Calculations with PBEsol, run in the unnamed plane-wave code, are used here to find the share of Cr replaced by Mo that brings the mean nearest-neighbour distance of NbCr2 (cubic Laves) to 2.685 Å within 0.009 Å. The search is confined to 0, 25, 50, 75 and 100 %, as these are the only settings at which runs can be made.

At 50 %, the starting point, the result is 2.644 Å.

Too low, then. To learn which way the value moves, a second calculation at 0 % follows, and it yields 2.569 Å.

The last two points, joined by a straight line, suggest about 77 %. Taking the nearest setting, 75 %, the result is 2.680 Å.

That meets the target within the tolerance, so no further runs are needed.

For reference, the following table collects each run from the account above, in the order it was done.

\begin{tabular}{lr}
\hline
share replaced (\%) & mean nearest-neighbour distance (Å) \\
\hline
50 & 2.644 \\
0 & 2.569 \\
75 & 2.680 \\
\hline
\end{tabular}